The biaxial strain in the (001) plane is adjusted until the density of ZrTiO4 (I-4m2) lies within 0.006 g/cm³ of 4.429 g/cm³. Each run uses rigid-ion Morse as implemented in LAMMPS. Each calculation must use one of the settings -3, -2, -1 and 0 %. Settings outside this list are not available.

A first calculation is made at 0 %. It yields 4.352 g/cm³. The last result was too low. The correction follows from the fact that stretching a crystal usually lowers its density. The next run was made at −2 %. This gave 4.432 g/cm³. This result lies within the tolerance, so the search ends here.